Searching among crystals of space group Pm for a wanted shear modulus

Which of 13 crystals of space group Pm has a shear modulus of 46.4 GPa, within 3.0 GPa? To find out, the shear modulus is calculated for one candidate at a time with PET-OMat-S in UPET.

From earlier calculations, we know the formation energy of each candidate. The values are collected in the table below.

| candidate | formation energy (eV/atom) |
|---|---|
| AlGaB2N4 | −0.72 |
| GaIn3Sb3N | 0.05 |
| AlIn3SbN3 | −0.13 |
| ZrNbW2Si4 | −0.35 |
| HfNb2WSi4 | −0.48 |
| FeNiP | −0.50 |
| Al5Co3 | −0.32 |
| NiCu4AgBi2 | 0.13 |
| Fe3NiSb7As | −0.07 |
| HfCo2NiSi4 | −0.41 |
| TiCoNi2Ge4 | −0.24 |
| CoNi2PtSi2Ge2 | −0.40 |
| Al3Ga4InSb8 | −0.13 |

Among crystals of space group Pm, a higher formation energy has mostly gone together with a lower shear modulus in earlier results, and the search uses this to decide which candidate to try.

We start with CoNi2PtSi2Ge2, for which the calculation gives 64.2 GPa. Because the last value is too high, the next candidate should have a higher formation energy. TiCoNi2Ge4, at −0.24 eV/atom, is chosen and yields 30.8 GPa. The linear estimate based on the two most recent results is a formation energy of about −0.31 eV/atom. Al5Co3 comes closest among the remaining crystals, at −0.32 eV/atom, and gives 46.3 GPa. Because this result meets the target of 46.4 GPa within the tolerance, this crystal is the one the search was after.